Locating the pressure at which NaLiNb2O6 (R3) attains a prescribed lattice parameter a

For NaLiNb2O6 (R3), the aim is to find the pressure at which the lattice parameter a comes to 5.306 Å within 0.006 Å. Calculations with PBEsol, carried out in VASP, settle the matter. At our disposal are runs at the settings 0, 2, 4 and 8 GPa and at no others, and it is within this set that the answer has to be found.

Starting at 0 GPa, one obtains 5.335 Å.
It is known that pressure usually shortens the lattice parameters. With the current value too high, this fixes the side on which the search must continue, and the run with 2 GPa returned 5.302 Å.
With this value inside the tolerance, the search comes to an end.
Interpolating between the runs, one would reach exactly 5.306 Å at about 1.76 GPa.